Calculations with PET-OMat-S+D3(BJ) in UPET 0.3.1 are carried out on 16 crystals of three elements, one at a time, to find one with a maximum zone-centre phonon frequency without LO shift of 296.13 cm⁻¹, within 20.00 cm⁻¹. Each candidate is listed below together with its mean atomic mass, which is already known.

| candidate | mean atomic mass (u) |
|---|---|
| HgPbS2 (P3m1) | 118 |
| Hf2Se3S (Cm) | 104 |
| HfWO5 (I4mm) | 63 |
| Bi3Te2Se (P-3m1) | 160 |
| ZnCdCl4 (C2/m) | 53 |
| Sr3NCl3 (Pm-3m) | 55 |
| BiSbTe3 (P2/m) | 143 |
| SiGeSn2 (R3m) | 85 |
| LiNbO2 (P6_3/mmc) | 33 |
| Zn2CdO3 (Cmc2_1) | 49 |
| AuBiCl4 (C2/m) | 91 |
| GaIn2Se3 (C2/m) | 89 |
| Ga5InSb6 (P3m1) | 99 |
| NiICl (R3m) | 74 |
| Sn4Se7S (Cm) | 88 |
| Al4GaAs5 (Imm2) | 55 |

Previous calculations on crystals of three elements show a tendency for the maximum zone-centre phonon frequency without LO shift to be lower when the mean atomic mass is higher. This tendency informs the choice of the next candidate.

Starting with Al4GaAs5, the result obtained is 369.54 cm⁻¹.

The target has been exceeded, which calls for a higher mean atomic mass. The next candidate is HfWO5, with 63 u, and the result is 1002.96 cm⁻¹.

For HfWO5, the value departs from the target rather than approaching it. This indicates that other factors besides the mean atomic mass play a role. The search goes on. Since the result exceeds the target, the next candidate should have a higher mean atomic mass. Bi3Te2Se, at 160 u, is selected and yields 154.79 cm⁻¹.

A linear estimate from the two most recent results puts the target near a mean atomic mass of 144 u. The nearest remaining candidate is BiSbTe3 (143 u), which yields 153.39 cm⁻¹.

Against the expected trend, BiSbTe3 lies further from the target than before. The mean atomic mass evidently does not determine the result alone, and the search proceeds. Since the result falls short of the target, the next candidate should have a lower mean atomic mass. HgPbS2, at 118 u, is selected and yields 258.39 cm⁻¹.

A straight line through the last two results places the target at a mean atomic mass of about 109 u. Of the remaining candidates, Hf2Se3S comes closest, at 104 u, and gives 291.50 cm⁻¹.

This crystal meets the criterion, and no further candidates need to be examined.